# SrBiAsO6 (P312): which biaxial strain in the (0001) plane gave the minimum direct gap we were after

We used VASP with rMGGAC to work out which biaxial strain in the (0001) plane gave SrBiAsO6 (P312) a minimum direct gap of 3.157 eV, allowing 0.040 eV either way. Before any of this, the crystal structures had been relaxed with HSE06. Only the settings -2.4, -1.2, 0, +1.2 and +2.4 % are admissible for the calculations.

At 0 %, the starting point, the calculation gave 2.930 eV.

Since the result was too low and one run said nothing about the direction, the next run went at +1.2 %. It came out at 2.698 eV.

We drew a straight line through the last two points, which hit the target near −1.2 %. We ran at −1.2 %, the closest setting we had, and got 3.144 eV.

That landed within the tolerance, which ended the search.